Searching crystals that contain zirconium for a wanted volume per atom

I looked for a crystal among 12 crystals that contain zirconium whose volume per atom is 11.1 Å³, allowing 0.5 Å³ either way, using PET-OMat-S+D3(BJ) in UPET 0.3.1 on one candidate at a time. For each candidate the table gives the known mean atomic mass.

```
candidate   structure  mean atomic mass (u)
ZrSnSe2S2       P-3m1                    72
ZrHf3Se8        P-3m1                   105
CaZrAl2O6      P4/mmm                    28
Zr3HfS8          C2/m                    59
ZrHf3Se3S5         Cm                    85
Zr2I3Br3           Pm                   100
ZrPCl            P3m1                    53
ZrO2         P4_2/mnm                    41
ZrGeTe         P4/nmm                    97
ZrSe2          P2_1/c                    83
ZrTiO4         I4_1md                    34
SrZrO3            R3m                    45
```

I rely on a trend seen in earlier results for crystals that contain zirconium: those with a higher mean atomic mass mostly have a larger volume per atom. The first run, on ZrHf3Se8, gives 24.3 Å³. To bring the value down I go to a lower mean atomic mass: Zr3HfS8 at 59 u gives 21.7 Å³. The result is too high. Next is ZrTiO4, whose mean atomic mass is lower at 34 u, and it gives 11.7 Å³. The last two results define a straight line that reaches the target at a mean atomic mass of about 32 u. Of the candidates not yet calculated, CaZrAl2O6 (28 u) is closest, and its result is 9.8 Å³. The search did not reach 11.1 Å³. Based on what I have computed and on the rule behind the search, the mean atomic mass should be somewhere between 28 u and 34 u. None of the untested candidates lies in that range. My closest result is 11.7 Å³, which I obtained for ZrTiO4.